# Finding the strain along [001] under uniaxial stress at which Cd4Pb4SeS7 (Cm) attains a chosen mean nearest-neighbour distance

Using PBEsol in VASP 6.6.1, I searched for the strain along [001] under uniaxial stress at which the calculated mean nearest-neighbour distance of Cd4Pb4SeS7 (Cm) equals 2.6118 Å to within 0.0004 Å. Calculations can be carried out only at the following settings: -1.2, 0, +1.2 and +2.4 %.

I started the search at 0 %, which gave 2.6172 Å. The result is too high, but one point cannot show the direction of change, so I added a run at +1.2 %. This gave 2.6146 Å. A straight line through the last two runs reaches the target at about +2.5 %. The nearest available setting is +2.4 %, which gave 2.6117 Å. With this value inside the tolerance, I stopped the search after three runs in total.

All runs described above are collected below in the order in which they were made.

| strain (%) | mean nearest-neighbour distance (Å) |
|---|---|
| 0 | 2.6172 |
| 1.2 | 2.6146 |
| 2.4 | 2.6117 |